Tuning the volume per atom of HfSn3Se6S2 (P3m1) by biaxial strain in the (0001) plane

I want the biaxial strain in the (0001) plane at which the volume per atom of HfSn3Se6S2 (P3m1) reaches 24.90 Å³, within 0.04 Å³. I calculate it with PBE+D3(BJ) in VASP 6.6.1. Only -0.8, 0, +0.8 and +1.6 % can be computed, so I stay with those.

First run, at 0 %: 24.59 Å³. Current result: too low. Because stretching a crystal usually gives it more volume, the next setting is +0.8 %. It gives 24.82 Å³. Closer, not there yet. I continue to +1.6 % and get 25.03 Å³. The results for +0.8 % and +1.6 % lie on either side of 24.90 Å³, and these two settings are neighbours. Both are outside the tolerance, so the search stops here. +0.8 % comes closest, with 24.82 Å³. A linear estimate gives +1.10 % for the target.

All runs described above are listed below in the order I made them.

| strain (%) | volume per atom (Å³) |
|---|---|
| 0 | 24.59 |
| 0.8 | 24.82 |
| 1.6 | 25.03 |